The question here is simple: which share of Ga replaced by In gives AlGa4AsP4 (Cm) a Debye temperature of 300.19 K, to within 6.00 K? We answer it step by step with PET-OMat-S+D3(BJ) calculations in UPET. You cannot pick any setting you like, though. A run can be carried out at 0, 25, 50, 75 and 100 % only.

Our first calculation is at 25 %. The result is 378.13 K.

Since the result is too high and one point tells us nothing about the direction, we add a run at 0 %. This gives 413.05 K.

If we draw a straight line through the last two results, it meets the target at roughly 81 %. We therefore run at 75 %, the closest available setting, and get 323.68 K.

Using a linear estimate based on the last two runs, the target should lie at about 95 %. We try 100 %, the nearest available setting, which gives 302.31 K.

The result is close enough to the target value of 300.19 K, so no further runs are needed.